## Screening films with (100) faces for a given minimum direct gap

Question: which of 12 films with (100) faces reaches a minimum direct gap of 1.453 eV, within 0.080 eV? Candidates are taken one by one and calculated with PBE in GPAW.

For each candidate, the mean nearest-neighbour distance is already available from earlier work. The table lists them.

```
candidate,crystal structure,film,mean nearest-neighbour distance (Å)
AlGa4Sb5(100),Imm2,4.4 Å,2.639
Cd5Te2Se3(100),Imm2,6.8 Å,2.668
LiP5(100),Pna2_1,10.5 Å,2.276
Na3AsSe4(100),P-42_1c,11.1 Å,2.598
LiBeAs(100),P4/nmm,11.3 Å,2.387
ZnCd2Se3(100),I-4m2,8.5 Å,2.537
GaIn2SbAs2(100),Imm2,8.8 Å,2.585
Sn2SeS(100),Pmn2_1,8.2 Å,2.632
SiGeN2O(100),P2_1,19.3 Å,1.708
ZrGeO4(100),I-4m2,5.8 Å,1.880
LaTi2TaO8(100),I-4m2,10.6 Å,1.879
ZrHfO4(100),Cmmm,10.3 Å,2.035
```

In previous results for films with (100) faces, the minimum direct gap is mostly smaller when the mean nearest-neighbour distance is larger. That trend guides which candidate to try.

The first candidate is ZrHfO4(100), with a minimum direct gap of 2.650 eV. Too high, so a larger mean nearest-neighbour distance is wanted next. GaIn2SbAs2(100), with 2.585 Å, gives 0.867 eV. A straight line through the last two results puts the target at a mean nearest-neighbour distance of about 2.404 Å. Of the crystals left, LiBeAs(100) comes nearest, at 2.387 Å, and gives 1.636 eV. A linear estimate through the last two points gives a mean nearest-neighbour distance of about 2.434 Å. The remaining crystal closest to that is ZnCd2Se3(100), at 2.537 Å. It comes out at 1.409 eV. This crystal is the one that was looked for, so the search stops here.